Calculations with PBE in the unnamed code are used to find out at which share of Ni replaced by Ir the lattice parameter c of Ni2SiGe (Pmm2) equals 5.075 Å, to within 0.020 Å. Calculations are possible at 0, 25, 50, 75 and 100 %. Settings in between these values are not covered.

The first run, at 0 %, gives 4.785 Å. Because the first run was made at an extreme setting and came out too low, every remaining choice lies on one side of it. The workflow therefore moves to 25 %, and this run returns 4.904 Å. A straight line through the last two runs reaches the target at about 61 %. The nearest available setting is 50 %, which gives 5.071 Å. With this result inside the tolerance, the workflow stops, having used three runs in total.